**Pressure and the density of ScTaO4 (P-4m2)**

Sought here is the pressure at which ScTaO4 (P-4m2) attains a density of 8.17 g/cm³, within 0.02 g/cm³, as calculated with LDA in VASP. At present, runs can be set up at 0, 2.5, 5, 7.5 and 10 GPa only.

Starting at 0 GPa, the calculation yields 7.91 g/cm³. So far the value is too low. Since pressure raises the density, the next setting lies on the side that corrects this, and 5 GPa gives 8.09 g/cm³.

A straight line through the last two runs reaches the target at about 7.2 GPa. The nearest available setting is 7.5 GPa, which gives 8.17 g/cm³. Since the result falls within the tolerance of the target, the search ends.